### Finding the strain along [001] under uniaxial stress that gives Ba2SrTi3O9 (Pm) a chosen transverse strain

The aim is to find the strain along [001] under uniaxial stress that brings the transverse strain of Ba2SrTi3O9 (Pm) to 1.028 %, to within 0.090 %. Each run is a calculation with r2SCAN in the unnamed plane-wave code. Calculations are available only at -2.4, -1.2, +1.2 and +2.4 %.

The search begins at +1.2 %, which gives −0.406 %. So far the value is too low. It is known that a crystal that is stretched in one direction usually shrinks across it, and this points to −1.2 % as the next setting. The calculation there gives 0.531 %. Drawing a straight line through the last two results puts the target near −2.5 %. The run is made at −2.4 %, the nearest available setting, and gives 1.006 %. That is close enough to the target of 1.028 %, and the search stops here.

For reference, the runs are summarized below in the order in which they were performed.

| strain (%) | transverse strain (%) |
|---|---|
| 1.2 | −0.406 |
| −1.2 | 0.531 |
| −2.4 | 1.006 |